Maximum zone-centre phonon frequency without LO shift among crystals of space group I4/mmm that contain fluorine

Which of 11 crystals of space group I4/mmm that contain fluorine has a maximum zone-centre phonon frequency without LO shift of 128.8 cm⁻¹, within a tolerance of 20.0 cm⁻¹? To answer this, the maximum zone-centre phonon frequency without LO shift is computed for each candidate in turn with SevenNet-0 in SevenNet. The volumes per atom of the candidates are known from previous calculations and are given below.

```
candidate	volume per atom (Å³)
Cd3Br4F2	31.41
HgPb2F6	16.77
CdPb2F6	16.14
CsRb3Br2F2	35.69
Sr2Ti2P2OF2	16.49
SrPb2F6	18.82
Li5Br4F	20.19
Na5Br4F	26.93
Ba3Sc2O5F2	16.56
Sr2TiN2F2	15.05
Ba3Y2O5F2	18.78
```

The choice of candidates rests on earlier findings for crystals of space group I4/mmm that contain fluorine, according to which their volumes per atom and maximum zone-centre phonon frequencies without LO shift mostly vary in opposite directions.

The search begins with Sr2TiN2F2, for which the calculation gives 438.2 cm⁻¹.

The value lies above the target. The next candidate is therefore Na5Br4F, with a larger volume per atom of 26.93 Å³, and its calculation yields 208.8 cm⁻¹.

Joining the last two results by a straight line indicates a volume per atom of roughly 31.07 Å³ for the target. The nearest remaining candidate is Cd3Br4F2 (31.41 Å³), which gives 422.6 cm⁻¹.

The result for Cd3Br4F2 moved away from the target, contrary to the rule of thumb, which shows that the volume per atom does not determine the outcome alone. The search continues nonetheless. Since the value exceeds the target, the search turns to a crystal with a larger volume per atom, namely CsRb3Br2F2 (35.69 Å³). The result is 126.7 cm⁻¹.

This crystal thus satisfies the condition of the search, which ends here.